ZrTiMo2Si4 (Pmm2): finding the strain along [001] under uniaxial stress that gives the wanted transverse strain

We want the transverse strain of ZrTiMo2Si4 (Pmm2) to be -0.3 %, give or take 0.1 %. The setting we change is the strain along [001] under uniaxial stress. Each run is an r2SCAN calculation in VASP 6.6.1. Pick from -2, -1, +1 and +2 %. Those are the only settings we can run.

At +2 %, the first run gives -0.6 %. The last value was too low. Since a crystal that is stretched in one direction usually shrinks across it, the right move is toward -1 %. The result there is 0.3 %. A straight line through the last two runs reaches the target at about +1.0 %. The nearest available setting is +1 %. It gives -0.3 %. This is close enough to the target of -0.3 %, and we stop after three runs.